The aim is to find, among 8 crystals of space group R32 that contain aluminium, a crystal whose elastic constant C13 equals 74.8 GPa to within 2.0 GPa. Candidates are evaluated successively by PET-OMat-S calculations with UPET. The following table gives the formation energy of the candidates, taken from previous calculations.

| candidate | formation energy (eV/atom) |
|---|---|
| Al5Mo | -0.2291 |
| AlAu5 | -0.1556 |
| Zr3Hf2Al | -0.1168 |
| AlMo2N3 | -0.5054 |
| Ti3Al2Mo3 | -0.2727 |
| Zr3Ta2Al | 0.0632 |
| Zr3Ti2Al | -0.0720 |
| Ti3Al2W3 | -0.1686 |

The choice of the next candidate is informed by earlier results for crystals of space group R32 that contain aluminium, in which the elastic constant C13 tends to be lower where the formation energy is higher.

Calculation of the elastic constant C13 of Ti3Al2W3, the first candidate, gives 128.6 GPa.

The value lies above the target. The next candidate, Zr3Ti2Al, has a higher formation energy of -0.0720 eV/atom and gives 65.7 GPa.

Drawing a straight line through the last two points, the target corresponds to a formation energy near -0.0860 eV/atom. Of those left, Zr3Hf2Al is closest at -0.1168 eV/atom, and its result is 74.6 GPa.

Its result meets the target of 74.8 GPa, so this is the crystal that was looked for.